Sought: the pressure that brings the density of Ti3Al2Mo3C4 (P-3m1) to 6.032 g/cm³, within 0.020 g/cm³. Each run uses r2SCAN in GPAW. The choice is limited to 0, 4, 8 and 12 GPa, since calculations are possible at these settings and at no others.

At 0 GPa, the first calculation gives 5.905 g/cm³.

It is known that pressure raises the density. Because the current value is too low, the next run used 4 GPa and obtained 6.020 g/cm³. Since the result is within the tolerance, the search ends.